The aim here is to find the biaxial strain in the (001) plane at which the density of AlIn4N5 (C2/m) reaches 8.042 g/cm³ within 0.020 g/cm³, using PBEsol calculations in VASP. Runs are available at -2, -1, 0, +1 and +2 % and at no other settings, which means the setting in question can only be one of these.

The first run, at 0 %, gives 7.855 g/cm³. It is known that stretching a crystal usually lowers its density. With the current value too low, this pointed the search toward -2 %, and the run there gave 8.050 g/cm³. Since the value is within the tolerance, the search ends at this run, having used two runs in total. By interpolation between the runs, exactly 8.042 g/cm³ would fall at about -1.92 %.